Which biaxial strain in the (001) plane brings the minimum direct gap of InP (zinc blende) to 1.263 eV, give or take 0.004 eV? The calculations below, done with G0W0@LDA in ABINIT, settle it. Before these runs, all structures were relaxed with PBEsol. As for the grid, it covers -1.5, -0.75, 0, +0.75 and +1.5 % and nothing in between, since no other settings could be run.

First try: 0 %, which gives 1.236 eV. That is too low, and one run doesn't show which way to go, so the second run is at +1.5 %. It gives 1.062 eV. Since the result got worse, the next try is on the opposite side, at -0.75 %, with 1.250 eV. Right direction, not far enough. Going further to -1.5 % gives 1.261 eV. That is within tolerance of the target, so the search stops here.